This entry records the search for the share of B replaced by C at which the density of states near the Fermi level of VWB2 (Amm2) reaches 0.437 states/eV per atom, within 0.009 states/eV per atom. Each run is a PBEsol calculation performed in Quantum ESPRESSO. Calculations are available only at the following settings: 0, 25, 50, 75 and 100 %.

At 25 %, the initial calculation yields 0.464 states/eV per atom. As the result exceeds the target and the direction of change is not yet known, a further run follows at 75 %, giving 0.500 states/eV per atom. The change went the wrong way. The setting is therefore moved to the other side, to 0 %, where the result is 0.420 states/eV per atom. Although the target of 0.437 states/eV per atom lies between the results for 0 % and 25 %, two adjacent settings, neither result is within the tolerance, and no further setting remains. Of the two, 0 % is closer, with 0.420 states/eV per atom. A linear estimate places the target at about 10 %.

A complete list of the runs, arranged in the order in which they were made, is given in the table below.

| share replaced (%) | DOS within 0.4 eV of the Fermi level (states/eV per atom) |
|---|---|
| 25 | 0.464 |
| 75 | 0.500 |
| 0 | 0.420 |